Among 13 crystals of space group R-3m, we want the one that reaches a band gap of 1.382 eV, within 0.090 eV. We compute the band gap with PBEsol+D3(BJ) in GPAW 26.7.0, one crystal after another. We don't relax the structures in these runs. That step uses PBEsol, a different method, and happens first.

We already know the mean atomic mass of every candidate, so we list it here:

```json
[
  {"candidate": "AgBiS2", "mean atomic mass (u)": 95.24},
  {"candidate": "Lu2BiSb", "mean atomic mass (u)": 170.17},
  {"candidate": "Sb", "mean atomic mass (u)": 121.76},
  {"candidate": "Ba2CuClO2", "mean atomic mass (u)": 67.61},
  {"candidate": "La2Au4HgGe", "mean atomic mass (u)": 167.37},
  {"candidate": "Lu2BiP", "mean atomic mass (u)": 147.47},
  {"candidate": "Mg2AlGa3O8", "mean atomic mass (u)": 29.48},
  {"candidate": "MgCuO2", "mean atomic mass (u)": 29.96},
  {"candidate": "ZnSiN2", "mean atomic mass (u)": 30.37},
  {"candidate": "B", "mean atomic mass (u)": 10.81},
  {"candidate": "InAuO2", "mean atomic mass (u)": 85.95},
  {"candidate": "InAgO2", "mean atomic mass (u)": 63.67},
  {"candidate": "KBiS2", "mean atomic mass (u)": 78.05}
]
```

Earlier results for crystals of space group R-3m show that those with a higher mean atomic mass mostly have a smaller band gap. We use that to pick which candidate to try.

We try InAgO2 first and find 0.250 eV. Since we're below the target, we try B, with its lower mean atomic mass of 10.81 u. It gives 1.329 eV. That is the one we want, so we stop the search after two runs.